**Searching crystals that contain palladium for a desired density**

Our target is a density of 11.4 g/cm³, within 0.2 g/cm³, among 16 crystals that contain palladium. Candidates are calculated one at a time with PBEsol in CP2K.

The mean atomic mass of each candidate is already available, as the following table shows.

| candidate | mean atomic mass (u) |
|---|---|
| LiPd2Sn (Heusler) | 85 |
| PdSn (NiAs type) | 113 |
| Sr2PdO3 (Immm) | 55 |
| TiPd (CsCl type) | 77 |
| Ni2Pd2Si3Ge (Pm) | 61 |
| In2Pd3Bi2 (C2/m) | 138 |
| LaInPd2 (P6_3/mmc) | 117 |
| AuPdSn4 (P4/mmm) | 130 |
| Pd3Se2 (R32) | 95 |
| CoNiPd2Si2Ge2 (Pm) | 66 |
| AuPd5Sn6 (P-3m1) | 120 |
| BaPd2GeP (P4mm) | 91 |
| Au3Pd (Pmm2) | 174 |
| Pd4SiGe (Pmc2_1) | 88 |
| NiPd3Si8 (Pm-3m) | 50 |
| LuPdSb (half-Heusler) | 134 |

Earlier results for crystals that contain palladium show that those with a higher mean atomic mass mostly have a higher density, and we use this to guide the choice among them. The search starts with AuPdSn4, which gives 8.8 g/cm³. Since the value is too low, the next candidate should have a higher mean atomic mass. We chose Au3Pd, with 174 u, and found 17.7 g/cm³. A linear estimate from the two latest results points to a mean atomic mass around 143 u, and In2Pd3Bi2 (138 u) is the nearest candidate still left. It gives 10.4 g/cm³. In short, the search comes up empty. Judging by the results so far and the rule we followed, the wanted crystal should have a mean atomic mass between 138 u and 174 u, but the candidates not yet computed all lie outside this range. The closest value we obtained was 10.4 g/cm³, for In2Pd3Bi2.